# Finding the pressure for a target density in Si7SnC8 (Cm)

We look for the pressure that brings the density of Si7SnC8 (Cm) to 3.98 g/cm³ (tolerance 0.01 g/cm³), calculating with PBEsol in GPAW 26.7.0. Only the settings 0, 3, 6 and 9 GPa are available for runs.

The search begins at 0 GPa, with a result of 3.88 g/cm³. Pressure raises the density. With the value so far too low, the search continues at 6 GPa, which yields 3.98 g/cm³. This meets the target of 3.98 g/cm³ within tolerance, and the search ends after two runs in total.